Finding a wanted band gap among crystals of space group R-3m that contain fluorine

Among 11 crystals of space group R-3m that contain fluorine, one is sought whose band gap equals 7.36 eV within 0.30 eV. Each candidate is calculated in turn with MS2 in VASP. The atomic positions and cell shapes were optimized in advance with another method, PBEsol.

The table lists each candidate together with its mean atomic mass, which is already known.

| candidate | mean atomic mass (u) |
|---|---|
| SrSnF4 | 47.1 |
| SnPbF4 | 67.0 |
| InOF | 49.9 |
| LuOF | 70.0 |
| K2Na3F5 | 24.2 |
| LaOF | 58.0 |
| Ag4AsF | 87.6 |
| Na3Li2F5 | 17.8 |
| Na3Ag2F5 | 38.0 |
| YOF | 41.3 |
| Co2PF | 42.0 |

The choice is guided by earlier results for crystals of space group R-3m that contain fluorine, in which a higher mean atomic mass was mostly accompanied by a smaller band gap. Starting with Na3Ag2F5, the search obtains a band gap of 1.70 eV. Because the last result is too low, the search moves to a crystal with a lower mean atomic mass, namely Na3Li2F5 (17.8 u). The result is 7.31 eV. The search is complete: Na3Li2F5 gives 7.31 eV, close enough to 7.36 eV, after two runs.